**Search among films that contain titanium for a target density of states near the Fermi level**

Among 11 films that contain titanium, the one with a density of states near the Fermi level of 0.387 states/eV per atom, within 0.050 states/eV per atom, is sought. The density of states near the Fermi level is calculated with r2SCAN in VASP 6.6.1 for one candidate at a time. Earlier calculations provide the mean nearest-neighbour distance for each candidate. These values are collected below.

| candidate | crystal structure | film | mean nearest-neighbour distance (Å) |
|---|---|---|---|
| Ti2AlCu(001) | P2_1/m | 7.5 Å | 2.61 |
| Ti2Ag2SiGe(100) | Pmn2_1 | 7.6 Å | 2.55 |
| TiMoC(100) | I-4m2 | 6.3 Å | 2.03 |
| TiRuO4(001) | P2_1/c | 9.7 Å | 1.87 |
| Ti2Cu(001) | I4/mmm | 5.3 Å | 2.64 |
| TiSiGe(001) | P2/c | 6.3 Å | 2.47 |
| ZrHf3Ti2N6(100) | C2/m | 9.4 Å | 2.13 |
| TiTaSi4(100) | C2/m | 20.4 Å | 2.51 |
| TiPtSi2(100) | Pmn2_1 | 6.0 Å | 2.49 |
| Ti2CN(010) | Cmmm | 10.6 Å | 2.07 |
| TiNiSi4(101) | P4/mmm | 12.6 Å | 2.36 |

In earlier results for films that contain titanium, the density of states near the Fermi level is mostly higher when the mean nearest-neighbour distance is larger. The selection of candidates is based on this.

1. As the first candidate, TiPtSi2(100) is calculated, and its density of states near the Fermi level comes out as 0.566 states/eV per atom.
2. The last result exceeds the target. A candidate with a smaller mean nearest-neighbour distance is therefore calculated: TiNiSi4(101) (2.36 Å), which yields 0.444 states/eV per atom.
3. A smaller mean nearest-neighbour distance is sought in the next candidate because the last result lies above the target. This leads to Ti2CN(010), with 2.07 Å, which gives 0.325 states/eV per atom.
4. A linear estimate from the last two results places the target near a mean nearest-neighbour distance of 2.22 Å. The closest remaining candidate is ZrHf3Ti2N6(100), at 2.13 Å, which yields 0.392 states/eV per atom.

This crystal is therefore accepted as the one looked for, and the search is concluded.